### NaF (rock salt): setting the transverse speed of sound by share of F replaced by Cl

For NaF (rock salt), the share of F replaced by Cl is varied until the transverse speed of sound reaches 2.851 km/s, within 0.040 km/s. Each value comes from PBE in VASP 6.6.1. Runs are only possible at the settings 0, 25, 50, 75 and 100 %.

At 25 %, the calculation gives 3.055 km/s. Too high, but one run alone gives no direction. A second run at 0 % gives 3.343 km/s. The last two runs, joined by a straight line, point to about 43 %. The closest setting we can use is 50 %, giving 2.867 km/s. The result lies within the tolerance, and the search ends after three runs.